# Exercise: matching a minimum direct gap within a set of crystals that contain lanthanum

The task is to find, among 11 crystals that contain lanthanum, a crystal whose minimum direct gap is 3.78 eV within 0.08 eV. Each candidate is computed in turn with TPSS in VASP. For every candidate, the mean atomic mass is known in advance:

```
candidate                  mean atomic mass (u)
KLaO2 (R-3m)                               52.5
KLaTi2O6 (Amm2)                            37.0
LaVO4 (I4_1/amd)                           42.3
LaLuAl2O6 (P4/mmm)                         46.4
LaAlO3 (cubic perovskite)                  42.8
La2O3 (P-3m1)                              65.2
KLaSn2O6 (P4/mmm)                          51.1
KLaTiO4 (P4/nmm)                           41.4
KLaHf2O6 (Amm2)                            63.1
LaTiAlSnO6 (F-43m)                         42.8
LaLuO3 (P3m1)                              72.4
```

Earlier results for crystals that contain lanthanum show that those with a higher mean atomic mass mostly have a larger minimum direct gap. This guides the choice of the next candidate. A first calculation on LaLuO3 returns 4.54 eV. Too high, then. Next is KLaHf2O6, whose mean atomic mass of 63.1 u is lower, and it yields 3.85 eV. That result matches the target of 3.78 eV, and the search stops after two runs.